The aim here is to find the biaxial strain in the (001) plane at which VPt2Se6 (C2/m) has a volume per atom of 19.80 Å³, within 0.03 Å³. The volume per atom was calculated with PBE+D3(BJ) in VASP. Only the settings -4.5, -3, -1.5 and 0 % are accessible in these calculations.

Starting at 0 %, we obtain 20.04 Å³. Our value is too high. We know that stretching a crystal usually gives it more volume, so the next setting to try is −3 %, and it yields 19.58 Å³. The linear estimate based on the last two runs is about −1.6 %. At −1.5 %, the nearest setting available, the result is 19.79 Å³. This is within the tolerance of the target, and the search ends here.